### A target maximum zone-centre phonon frequency without LO shift among crystals that contain arsenic

The target is a maximum zone-centre phonon frequency without LO shift of 313.06 cm⁻¹, with a tolerance of 7.00 cm⁻¹, and the candidates are 11 crystals that contain arsenic. Their maximum zone-centre phonon frequency without LO shift is calculated one by one with PBEsol in VASP 6.6.1.

The following table gives the mean atomic mass of each candidate, which is known beforehand.

```
candidate,mean atomic mass (u)
Cu2AsBr (P3m1),70.5
BaMg2As2 (P-3m1),67.2
Li2AuAsS4 (P-42m),51.8
Al2BAs2P (P3m1),40.9
Ga3In2SbAs4 (R3m),86.0
CsSnAs (P6_3mc),108.8
Ga6Sb3As2P (P3m1),80.4
SrHgAsBr (Pmm2),110.8
YAlAs2 (P3m1),66.4
Ga4InAs2P3 (Cm),63.6
LuCdCuAs2 (P3m1),100.2
```

Among crystals that contain arsenic, earlier results show that those with a higher mean atomic mass mostly have a lower maximum zone-centre phonon frequency without LO shift. This trend guided the choice of candidates. Starting with LuCdCuAs2, the calculated maximum zone-centre phonon frequency without LO shift is 229.30 cm⁻¹. With the result too low, Ga3In2SbAs4 is chosen next for its lower mean atomic mass of 86.0 u. It gives 251.02 cm⁻¹. A linear estimate from the two most recent results places the target near a mean atomic mass of 45.4 u. Among the crystals left, Al2BAs2P, with 40.9 u, is closest and yields 630.22 cm⁻¹. The last two results define a straight line that reaches the target at a mean atomic mass of about 78.6 u. Of the candidates not yet calculated, Ga6Sb3As2P (80.4 u) is closest, and its result is 342.73 cm⁻¹. The search therefore ends here. Following the guiding rule and the values computed so far, a mean atomic mass between 80.4 u and 86.0 u would be expected for the crystal sought, although no untried candidate falls between these two values. The nearest result, against a target of 313.06 cm⁻¹, was 342.73 cm⁻¹ for Ga6Sb3As2P.